Of 12 crystals of 5 elements, one is sought whose minimum direct gap comes to 2.901 eV, within 0.200 eV. Each candidate is calculated in turn with GLLB-SC in GPAW. Structural relaxation preceded these calculations and used PBE.

The table lists the known mean atomic mass of every candidate.

```
candidate,mean atomic mass (u)
Al2Cu2SbPCl2 (C2),50.59
Zn3Hg3TeSe3S2 (P31m),102.21
NaZrTiBiO6 (Cm),46.71
KSrHfBiO6 (F-43m),61.02
Zn3Pb3TeSe3S2 (P31m),103.86
Rb4Si2GeCS2 (Cm),54.68
ScAlGaInN4 (Cm),39.06
NaLiTaNbO6 (R3),39.98
NaLiTaNbO6 (C2),39.98
Ba2SrZr2SnO9 (P3m1),53.83
Ge3SnTe2SeS (Pm),87.85
HfSiGe2N4O2 (P1),43.99
```

Earlier results for crystals of 5 elements show that those with a higher mean atomic mass mostly have a smaller minimum direct gap. This guides the choice among the candidates.

1. The calculation for Rb4Si2GeCS2 comes first and yields 2.651 eV.
2. To raise the result, a crystal with a lower mean atomic mass is taken: Al2Cu2SbPCl2 (50.59 u). Its result is 2.765 eV.

This crystal meets the target of 2.901 eV within the tolerance and is the one that was looked for.